## Dependence of the band gap of ZrTi2Pb3O9 (Cm) on the biaxial strain in the (001) plane and choice of a working point

For ZrTi2Pb3O9 (Cm), the biaxial strain in the (001) plane is to be found at which the band gap comes to 2.08 eV ± 0.01 eV. Each setting is calculated with WC in SIESTA 5.4.2. The structures used here had been relaxed beforehand with a different method, PBEsol. Calculations are available only at the following settings: -0.5, 0, +0.5 and +1 %.

We begin at +0.5 %, which yields 2.11 eV. A second run at −0.5 % is needed, as the value is too high and one point alone cannot show which way to go. It yields 2.06 eV. The last two runs, joined by a straight line, point to roughly −0.10 %. The closest setting that can be used is 0 %, and it yields 2.08 eV. The result lies close enough to the target of 2.08 eV, and the search stops after three runs.